Target shear modulus: candidates among crystals of space group Pmm2 that contain sulfur

We search 10 crystals of space group Pmm2 that contain sulfur for a shear modulus of 35.67 GPa, allowing 0.60 GPa. The shear modulus of each candidate is computed separately with Stillinger-Weber in LAMMPS. For each candidate, the volume per atom is known from earlier calculations and is shown below.

```
candidate     volume per atom (Å³)
Cd3HgTe3S                     31.4
ZnCd3S4                       23.5
ZnCd3SeS3                     24.3
Cd8Te6SeS                     31.9
ZnHg3Te3S                     30.0
Zn3HgTe3S                     27.3
Zn2Cd2Te2SeS                  27.2
Cd2Hg2Te2SeS                  29.9
Zn2Hg2Te2SeS                  27.2
Cd4TeSeS2                     27.6
```

For crystals of space group Pmm2 that contain sulfur, earlier results link a larger volume per atom to a lower shear modulus in most cases. Candidates are picked with this in mind. The calculation for Zn2Hg2Te2SeS, the first candidate, yields a shear modulus of 21.58 GPa. This is too low, so the next candidate has a smaller volume per atom: ZnCd3S4, with 23.5 Å³. It gives 35.79 GPa. This crystal falls within the tolerance and is therefore the match. The search took two runs.